The task in this entry is to find, among 8 elemental crystals, one whose maximum zone-centre phonon frequency without LO shift is 304.84 cm⁻¹ within 7.00 cm⁻¹. Each candidate is calculated separately with AM05 in SIESTA 5.4.2.

For each candidate, the table gives its mean nearest-neighbour distance from earlier calculations.

```
candidate  structure  mean nearest-neighbour distance (Å)
Te            P3_221                                 2.94
Y                hcp                                 3.50
Si           diamond                                 2.36
Ge          P6_3/mmc                                 2.48
Cu          P6_3/mmc                                 2.51
Lu               hcp                                 3.34
Rh          P6_3/mmc                                 2.67
Tl               hcp                                 3.41
```

I choose candidates with the help of earlier results for elemental crystals: in these, the mean nearest-neighbour distance and the maximum zone-centre phonon frequency without LO shift mostly move in opposite directions, so a larger mean nearest-neighbour distance points to a lower maximum zone-centre phonon frequency without LO shift.

The first candidate is Cu, and its maximum zone-centre phonon frequency without LO shift comes out as 281.97 cm⁻¹. To bring the value up I take Ge, whose mean nearest-neighbour distance of 2.48 Å is smaller. It yields 300.60 cm⁻¹. This is the crystal I was looking for.